The question here is at which strain along [100] under uniaxial stress the transverse strain of TaNb2VO10 (Pm) comes to 0.293 %, to within 0.060 %. Calculations with PBE+D3(BJ) in VASP 6.6.1 are used to find it. Only the following settings can be computed: -1.5, -0.75, +0.75 and +1.5 %.

A first run at +1.5 % gives a value of −0.582 %. The result is too low. Physics helps with the next choice here: a crystal that is stretched in one direction usually shrinks across it. Following this, we move to −0.75 %, which gives 0.282 %. Since this falls within the tolerance, the search ends after two runs.